Task: find which of 11 crystals that contain platinum has a mean nearest-neighbour distance of 2.539 Å, within 0.007 Å. The mean nearest-neighbour distance is calculated for one candidate at a time with PBE+D3(BJ) in VASP.

Candidates and their known mean atomic mass:

| candidate | structure | mean atomic mass (u) |
|---|---|---|
| ZrPtP2Br2 | Pm | 84.7 |
| VPtSe2S2 | C2/m | 78.0 |
| Hf2Pt2Se7S | P3m1 | 111.0 |
| PdPt3Te4 | Cm | 150.3 |
| TaPtTe2Se2 | P2/m | 131.5 |
| ZrPtS4 | C2/m | 69.1 |
| NbPt3Se8 | P2/m | 109.2 |
| HfPt2TeSe5 | Cm | 121.2 |
| Pt2Se3S | P2_1/m | 109.9 |
| TiPtTe4 | C2/m | 125.6 |
| TaPt3Se8 | P2/m | 116.5 |

In earlier results on crystals that contain platinum, mean atomic masses and mean nearest-neighbour distances mostly rise together, a higher mean atomic mass going with a larger mean nearest-neighbour distance. The search relies on this.

Starting with PdPt3Te4, the result is 2.604 Å. Since the value is too high, the next candidate is TiPtTe4, whose mean atomic mass is lower (125.6 u). Result: 2.726 Å. The result for TiPtTe4 moved away from the target, against the rule of thumb, so mean atomic mass is not all that counts. The search continues. Next, with a lower mean atomic mass: VPtSe2S2 (78.0 u), giving 2.430 Å. Next, with a higher mean atomic mass: NbPt3Se8 (109.2 u), giving 2.536 Å. This crystal is the match, found after four runs.